### Biaxial strain in the (0001) plane as a means of setting the minimum optical phonon frequency of ZrNbN2 (P-6m2)

At what biaxial strain in the (0001) plane does the minimum optical phonon frequency of ZrNbN2 (P-6m2) reach 166.38 cm⁻¹, within 0.50 cm⁻¹? We answer this with PBEsol calculations in VASP. Runs are limited to -1, -0.5, 0, +0.5 and +1 %, and no intermediate settings are available.

A first calculation is made at 0 % and gives 163.87 cm⁻¹. The value falls short of the target. Since one run alone does not indicate the direction, we try -1 % next and obtain 168.76 cm⁻¹. A linear estimate from the last two results places the target near -0.51 %. We therefore run at -0.5 %, the closest available setting, and obtain 166.41 cm⁻¹. The deviation from the target is now within the tolerance. In all, three runs were made.